Using GPAW with LDA, we search for the strain along [010] under uniaxial stress at which the minimum direct gap of Li5PS4Cl2 (Amm2) equals 2.577 eV within 0.009 eV. The geometries come from an earlier relaxation with PBEsol. Calculations can only be run at the following settings: -4.5, -3, -1.5 and 0 %.

The first calculation is made at 0 % and gives 2.632 eV.

At the extreme setting the value is too high. With no setting further out to try, the search has to continue on the opposite side, and -1.5 % is the next candidate. Its result is 2.575 eV. The target of 2.577 eV is met within the tolerance, and the search ends here.